# Adjusting thickness of a film with (11-20) faces to reach a target band gap in BN (wurtzite)

To find the thickness of a film with (11-20) faces at which BN (wurtzite) has a band gap of 3.96 eV within 0.07 eV, runs at several settings are calculated with PBEsol in VASP. Before these calculations, the structures were relaxed with a different method, PBE. Calculations are available only at 3.8, 6.4, 8.9 and 11.5 Å.

At 6.4 Å, the first calculation gives 3.54 eV. The value is too low, and a single run does not tell which direction to take, so a second run follows at 8.9 Å, giving 3.75 eV. The value came closer but not close enough, so the search continues further, at 11.5 Å. It gives 3.92 eV. This meets the target of 3.96 eV within the tolerance, which ends the search.

Each of the runs described so far appears in the table below, in the order in which it was carried out.

```
thickness (Å)  band gap (eV)
6.4                     3.54
8.9                     3.75
11.5                    3.92
```